The aim is to find the biaxial strain in the (0001) plane that brings the mean nearest-neighbour distance of Si3C (R3m) to 2.071 Å within 0.001 Å, using MEAM calculations performed in LAMMPS 22 Jul 2025. The available runs are restricted to the settings -1.2, 0, +1.2 and +2.4 %.

The search starts at −1.2 %, where the result is 2.053 Å. The last value was too low. Because stretching a crystal usually moves its atoms apart, the search continued at 0 %, where the value is 2.061 Å. Drawing a straight line through the two most recent results gives about +1.5 % for the target. The run at +1.2 %, the nearest available setting, gives 2.070 Å. The result agrees with the target of 2.071 Å within the tolerance, so no further run is needed.